The substitution energy of 14 point defects in crystals that contain aluminium is calculated one by one with LDA (Quantum ESPRESSO 7.5) until one reaches 5.742 eV within 0.200 eV. Change in volume per atom for each candidate, from earlier calculations:

| candidate | crystal structure | defect | change in volume (%) |
|---|---|---|---|
| Al2O3 | C2/m | Ga-doped, cell of 30 atoms | 0.8 |
| AlGaIn2As4 | R3m | Si-doped, cell of 32 atoms | 0.2 |
| TiAl3Mo3 | R3 | Zr-doped, cell of 35 atoms | 1.1 |
| Ti4AlInC2 | P-6m2 | Si-doped, cell of 32 atoms | -1.0 |
| AlN | wurtzite | As-doped, cell of 36 atoms | 4.8 |
| TiAlRu2 | Heusler | Cd-doped, cell of 32 atoms | 1.2 |
| Al2AsP | P-4m2 | Se-doped, cell of 32 atoms | -0.3 |
| NbAlO4 | Cmmm | N-doped, cell of 24 atoms | 0.6 |
| NbCrAlC | P6_3mc | Ge-doped, cell of 32 atoms | 3.9 |
| AlCu3 | Fm-3m | Ni-doped, cell of 32 atoms | -0.2 |
| Al3InC3 | P-6m2 | Pb-doped, cell of 28 atoms | 0.4 |
| AlRu | CsCl type | Au-doped, cell of 32 atoms | 1.1 |
| Sc2Al2InN5 | R3m | Zn-doped, cell of 40 atoms | 0.7 |
| Sc2AlInN4 | P2/m | Sr-doped, −0.5% biaxial strain in the (001) plane, cell of 32 atoms | 1.6 |

Previous results for point defects in crystals that contain aluminium: larger change in volume per atom, mostly higher substitution energy. Used to order the candidates. Began with Cd-doped TiAlRu2, which gives 2.875 eV. This is too low, so the next candidate has a larger change in volume per atom: Ge-doped NbCrAlC, with 3.9 %. It gives 3.063 eV. Below target, so larger change in volume per atom next: As-doped AlN, change in volume per atom 4.8 %, gives 5.734 eV. This crystal fits. No further candidates checked.